Among 10 crystals of space group R3m, we look for one with a volume per atom of 22.4 Å³, within 0.6 Å³. Each candidate is calculated in turn with LDA in CP2K 2026.2.

The candidates and their known mean atomic masses are as follows.

| candidate | mean atomic mass (u) |
|---|---|
| ScSbTeSe2 | 90 |
| ScBiTeSe2 | 108 |
| AlSbTe2Se | 97 |
| ScInGe2Sb2Te8 | 112 |
| ScGaGeTe4 | 100 |
| Ga7AsN6 | 46 |
| AlBiTeSe2 | 104 |
| YSc3In3N7 | 48 |
| MgZnO2 | 30 |
| MgAlGa3CdSe8 | 72 |

The choice of candidate follows a pattern seen earlier for crystals of space group R3m. Where the mean atomic mass is higher, the volume per atom is mostly larger as well.

We begin with ScBiTeSe2. Its volume per atom comes out as 26.5 Å³. This is too high, so a crystal with a lower mean atomic mass is next: ScSbTeSe2, with 90 u. It gives 25.7 Å³. Since the value exceeds the target, MgAlGa3CdSe8 follows, with a lower mean atomic mass of 72 u. It yields 22.4 Å³. This crystal is therefore the one sought, and the search ends after three runs.